Among 10 crystals of space group Fm-3m, we look for one whose band gap is 9.482 eV, give or take 0.400 eV, using G0W0@PBEsol in VASP 6.6.1 to calculate one candidate after another. All geometries had first been relaxed with r2SCAN, a different method from the one used here.

What is known in advance is the mean atomic mass of each candidate, given in the following table.

| candidate | mean atomic mass (u) |
|---|---|
| Sr2HfTiO6 | 49.8 |
| K2SnCl6 | 45.5 |
| Na3TlF6 | 38.7 |
| Ba2HfTiO6 | 59.7 |
| Cs3Sb | 130.1 |
| Na3GaF6 | 25.3 |
| Cs2SiF6 | 45.3 |
| Cs2SnF6 | 55.4 |
| K3Sb | 59.8 |
| NaPF6 | 21.0 |

Within crystals of space group Fm-3m, earlier results link a higher mean atomic mass to a smaller band gap in most cases. That link steers the choice.

For Ba2HfTiO6, the first candidate, the result is 4.074 eV.

The value falls short, which calls for a lower mean atomic mass. Next comes NaPF6, with 21.0 u, and it yields 12.620 eV.

The last two results, taken along a straight line, suggest a mean atomic mass of about 35.2 u. Among the remaining candidates, Na3TlF6 with 38.7 u lies closest. Its result is 6.871 eV.

A straight line through the last two results puts the target at a mean atomic mass of about 30.7 u. Of the crystals left, Na3GaF6 comes nearest, at 25.3 u, and gives 9.744 eV.

That is close enough to the target to end the search, after four runs, with this crystal.